For YB2 (P6/mmm), the task is to tune the share of Y replaced by Lu until the shear modulus is 175.08 GPa, within 1.00 GPa. Each setting is calculated with PBEsol in VASP. The calculations can be done at 0, 33.3, 66.7 and 100 % and at no other settings.

The first run, at 100 %, gives 183.69 GPa. The first run already used the setting at the end of the range, and its value came out too high. Only settings on one side remain, so the next run used 33.3 %, which gave 166.85 GPa. The last two runs define a straight line that crosses the target at about 66 %. At 66.7 %, the closest setting we can use, the result is 174.67 GPa. This result is inside the tolerance, so the search is complete.

Here is the full list of runs described in this section, in the order in which they were carried out.

\begin{tabular}{lr}
\hline
share replaced (\%) & shear modulus (GPa) \\
\hline
100 & 183.69 \\
33.3 & 166.85 \\
66.7 & 174.67 \\
\hline
\end{tabular}